One candidate at a time, the minimum direct gap of 12 crystals of space group P-1 is calculated with PBE in GPAW until one lies within 0.200 eV of 1.193 eV. Structures used here come from an earlier relaxation with PBEsol.

The table below lists the mean atomic mass, already known, for each candidate.

| candidate | mean atomic mass (u) |
|---|---|
| Y6NiI10 | 109 |
| Ca2MgSb2H4O10 | 27 |
| Li4SnO4 | 23 |
| Li4SiO4 | 13 |
| Ca2MgP2H4O10 | 17 |
| Ca2MgAs2H4O10 | 22 |
| Na2SnSe3 | 67 |
| LiBeBO3 | 12 |
| Li4GeO4 | 18 |
| Ca2MgBi2H4O10 | 36 |
| Li2TiZnH8 | 11 |
| K2SnSe3 | 72 |

Earlier results for crystals of space group P-1 show that those with a higher mean atomic mass mostly have a smaller minimum direct gap, and this guides the choice.

The first candidate is Li4SnO4, with a minimum direct gap of 2.655 eV. This is too high, so a crystal with a higher mean atomic mass is next: Ca2MgBi2H4O10, with 36 u. It gives 1.605 eV. Since the result is above the target, the next candidate has a higher mean atomic mass. The choice is Na2SnSe3 (67 u), which gives 1.169 eV. Thus the crystal being looked for is found after three runs.